Locating the share of Cl replaced by Br at which KLaCl4 (R-3m) attains a required mean nearest-neighbour distance

At which share of Cl replaced by Br does the mean nearest-neighbour distance of KLaCl4 (R-3m) come to 2.928 Å within 0.008 Å? This was determined from a series of PET-MAD-S 1.6+D3(BJ) calculations performed with UPET. Runs are available at 0, 25, 50, 75 and 100 % and at no other settings.

The first run, at 75 %, gives 3.026 Å. This is too high, and since a single run does not indicate which direction to take, a second run was performed at 25 %. It gives 2.931 Å. This meets the target within the tolerance, and the search is therefore complete.